# Finding the strain along [1-100] under uniaxial stress that gives LuAl3O6 (R3) a set density

At which strain along [1-100] under uniaxial stress would the density of LuAl3O6 (R3) come to 6.201 g/cm³, within 0.004 g/cm³? We answered this with PET-MAD-S 1.6+D3(BJ) runs in UPET. The search was limited to the settings for which runs were possible, namely -1.6, -0.8, 0, +0.8 and +1.6 %.

We started at +1.6 %, which gave 6.158 g/cm³. The value was too low. Since stretching a crystal usually lowers its density, the next run used +0.8 %, which gave 6.179 g/cm³. A linear estimate from the last two runs put the target near -0.04 %, so we ran at 0 %, the closest setting available. It gave 6.201 g/cm³. It was within the tolerance, so the search stopped there.